For Al2CuSnS5 (P3m1), the pressure that gives a density of 4.23 g/cm³, within 0.02 g/cm³, is sought with rev-vdW-DF2 calculations in Quantum ESPRESSO 7.5. Available settings for runs: 0, 2, 4 and 8 GPa, and none in between.

The first run, at 2 GPa, gives 4.11 g/cm³. It is known that pressure raises the density. With the current value too low, the next setting is 4 GPa, giving 4.22 g/cm³. That is close enough to 4.23 g/cm³, within tolerance, so no further run is made.